### Determination of the biaxial strain in the (001) plane at which BaSr2Ti3O9 (P4/mmm) attains a target mean nearest-neighbour distance

It was to be determined at which biaxial strain in the (001) plane the mean nearest-neighbour distance of BaSr2Ti3O9 (P4/mmm) comes to 2.105 Å within 0.001 Å. Calculations were performed with Quantum ESPRESSO at the PBEsol level. The accessible settings are restricted to -1.6, -0.8, 0, +0.8 and +1.6 %, and no runs are possible at any other value.

At 0 %, a value of 2.110 Å was obtained in the first run.

So far the result is too high. It is known that stretching a crystal usually moves its atoms apart. Accordingly, −0.8 % is chosen as the next setting, and 2.105 Å is obtained. This lies within the tolerance, and the search is ended.